## Finding the pressure that gives TaSbO5 (I4mm) a set lattice parameter c

We look for the pressure that brings the lattice parameter c of TaSbO5 (I4mm) to 9.125 Å, to within 0.010 Å, with PBE calculations run in GPAW 26.7.0. You can run the calculation at 0, 1.5, 3 and 4.5 GPa, but at no other setting.

We start at 1.5 GPa and obtain 9.209 Å. So far the result is too high, and pressure usually shortens the lattice parameters. The search therefore moves to 4.5 GPa and obtains 9.036 Å. A straight line through the last two runs reaches the target near 3.0 GPa. The nearest available setting is 3 GPa, which gives 9.124 Å. That meets the target 9.125 Å within the tolerance. Search complete after three runs.